# Finding the biaxial strain in the (0001) plane that gives LaGaO3 (R-3c) the wanted birefringence

At which biaxial strain in the (0001) plane does the birefringence of LaGaO3 (R-3c) reach -0.0743, within 0.0010? We answer this with calculations using r2SCAN in the unnamed code. For this question, the runs are limited to 0, +1.2, +2.4 and +3.6 %. Other settings cannot be computed here.

For a start, we try 0 %, which gives -0.0524. Here is what we know so far: the first run used the end of the range, and its value is too high. The remaining settings all lie on one side of it. Trying +1.2 % next, we get -0.0598. A straight line through the last two runs reaches the target at about +3.6 %. The nearest setting available is +3.6 %, and it gives -0.0749. We have hit the target of -0.0743 closely enough, so no more runs are needed. In total the search took three runs.